Which of 14 crystals of space group P2_1/m has a density of 5.327 g/cm³ within 0.300 g/cm³? Candidates calculated in turn with r2SCAN using the unnamed code.

Table of candidates with mean atomic mass, known in advance:

| candidate | mean atomic mass (u) |
|---|---|
| Ti2BC | 29.64 |
| Cs6InAs3 | 113.70 |
| Al2Cu | 39.17 |
| Ti2NiIrSi2 | 67.14 |
| MgSnO2 | 43.75 |
| HfSnS4 | 70.91 |
| HfTaSi2 | 103.90 |
| Ge2SnN4 | 45.71 |
| Pt2SiGe | 122.72 |
| InAu2Sb | 157.63 |
| PdPtSi2 | 89.42 |
| SiSn2Pb | 118.18 |
| HfNbCN | 74.35 |
| NiPtSiGe | 88.62 |

For crystals of space group P2_1/m, earlier results give a trend: where the mean atomic mass is higher, the density is mostly higher. The choice of candidates follows this.

First candidate: SiSn2Pb. Density: 6.034 g/cm³. Above target. The next candidate, HfTaSi2, has a lower mean atomic mass of 103.90 u and returns 10.817 g/cm³. Away from the target with HfTaSi2, contrary to what mean atomic mass suggested. Continuing the search. Since the result is too high, we choose a crystal with a lower mean atomic mass. This is Al2Cu, at 39.17 u. Its result is 4.585 g/cm³. A line through the last two points gives mean atomic mass near 46.88 u. Ge2SnN4, at 45.71 u, is nearest. Result 5.537 g/cm³. This crystal fits. No further candidates checked.